Selecting among crystals that contain silicon by their mean nearest-neighbour distance

The question here is which of 16 crystals that contain silicon has a mean nearest-neighbour distance of 1.795 Å to within 0.040 Å. We calculate the mean nearest-neighbour distance candidate by candidate with PBE, using GPAW.

For guidance we list the known mean atomic mass of each candidate:

```
candidate   structure  mean atomic mass (u)
VSi              Amm2                  39.5
ZnSiSe3           R3c                  66.1
SiC7            P-43m                  14.0
Si5Ge            P3m1                  35.5
ZnSiSbP           R3m                  61.5
Zr2CrSi6         C222                  44.8
PdRuSi4          R-3m                  53.3
PdPtSiGe         P2_1                 100.6
Si3GeO8          P3m1                  23.7
SiGeO4           Pnc2                  27.5
CoNiSi2Ge2     P4/mmm                  53.2
Ti3V2Si3     P6_3/mcm                  41.2
Si2GeCO8           P3                  22.4
SiSn3S8            C2                  53.4
Si3Ge            P3m1                  39.2
Co3NiSi4         P2_1                  43.5
```

Earlier work on crystals that contain silicon shows that their mean atomic mass and mean nearest-neighbour distance mostly rise together: a higher mean atomic mass tends to mean a larger mean nearest-neighbour distance. This informs our choice.

1. Calculating Co3NiSi4 first, we find a mean nearest-neighbour distance of 2.333 Å.
2. Being above the target, this calls for a candidate with a lower mean atomic mass. SiC7, at 14.0 u, gives 1.635 Å.
3. A straight line through the last two results puts the target at a mean atomic mass of about 20.8 u. Of the candidates left, Si2GeCO8 comes nearest, with 22.4 u, and it gives 1.538 Å.
4. The result for Si2GeCO8 moved away from the target, against the rule of thumb, so the mean atomic mass is not all that matters here. We continue the search. To bring the result up, we pick a crystal with a higher mean atomic mass, namely Si5Ge (35.5 u), and obtain 2.377 Å.
5. A linear estimate from the two latest results points to a mean atomic mass around 26.4 u, and SiGeO4 (27.5 u) is the nearest candidate still left. It gives 1.805 Å.

The result falls within the tolerance, so this is the crystal the search was after.